Search among crystals that contain indium for a chosen effective electron mass

This entry searches 15 crystals that contain indium for an effective electron mass of 0.207 mₑ, within 0.010 mₑ. Each candidate is calculated in turn with PBE in PySCF. All calculations start from structures that had been relaxed with PBEsol.

Earlier calculations provide these values of the band gap:

```
candidate     structure  band gap (eV)
YInH6O6             P-6           3.11
YGaInN3            P3m1           1.22
ScInAg2O4         P-3m1           0.81
In2IBr             C2/m           0.91
Al3InAs2P2         Pmm2           1.25
Al2In3BSb3P3       P31m           0.39
InBr               Cmcm           0.80
InBN2              P3m1           0.89
InAlSb2            P3m1           0.39
AlGaIn2As2P2       Pmm2           0.68
YAlInN3            P3m1           1.58
InI                Cmcm           0.93
AlIn2As3           C222           0.40
InB3N4            P-43m           3.47
Sc2AlInN4        P4/mmm           0.84
```

Earlier results for crystals that contain indium show that a larger band gap mostly goes with a larger effective electron mass. This guides the choice of candidates.

1. The first run is for ScInAg2O4. Its effective electron mass is 0.373 mₑ.
2. Too high. Al2In3BSb3P3 is chosen next for its smaller band gap of 0.39 eV. The result is 0.100 mₑ.
3. A linear estimate from the last two results gives a band gap of about 0.55 eV. The closest remaining candidate is AlGaIn2As2P2, at 0.68 eV. The result is 0.067 mₑ.
4. AlGaIn2As2P2 did not behave as the rule of thumb expects. Its result went further from the target. So the band gap alone does not decide. As the value falls short of the target, the next candidate should have a larger band gap. This is InBr, at 0.80 eV, which gives 0.205 mₑ.

The crystal meets the target. No further candidates are needed.